Searching elemental crystals for a target Young's modulus

Which of 10 elemental crystals has a Young's modulus of 56.72 GPa, within 5.00 GPa? We calculate the Young's modulus for one candidate at a time, with optB88-vdW in SIESTA.

We already know the volume per atom of every candidate from earlier calculations. Here they are.

```
candidate	structure	volume per atom (Å³)
Pm	fcc	33.087
Ru	fcc	13.964
Ag	hcp	17.872
Al	fcc	16.885
La	fcc	35.874
Pt	fcc	15.775
Li	fcc	19.732
Te	P3_121	34.288
Li	bcc	19.756
Cu	hcp	11.816
```

The choice follows a trend from earlier results for elemental crystals: a larger volume per atom mostly comes with a lower Young's modulus.

1. We start with Cu. The result is 134.84 GPa.
2. We need a lower value, so we move to a larger volume per atom. Al has 16.885 Å³ and gives 55.47 GPa.

This is within the tolerance of the target, and the search stops after two runs.